### Electron affinity of AlInCu2O4 (P-3m1) as a function of thickness of a film with (10-10) faces

Target: electron affinity of AlInCu2O4 (P-3m1) equal to 4.41 eV (tolerance 0.01 eV). Varied: thickness of a film with (10-10) faces. Method: PBE, the unnamed code. No runs are provided outside the set 5.4, 8.1, 10.8 and 13.5 Å.

The search starts at 13.5 Å, which gives 4.55 eV. After the first run, at a boundary setting, the value exceeded the target. The search continues on the one remaining side with 10.8 Å, which yields 4.54 eV.

The change was in the right direction but short of the target. At 8.1 Å, the result is 4.51 eV. The last step moved in the right direction but not far enough. The next run, at 5.4 Å, gives 4.41 eV. This is within the tolerance, and the search ends.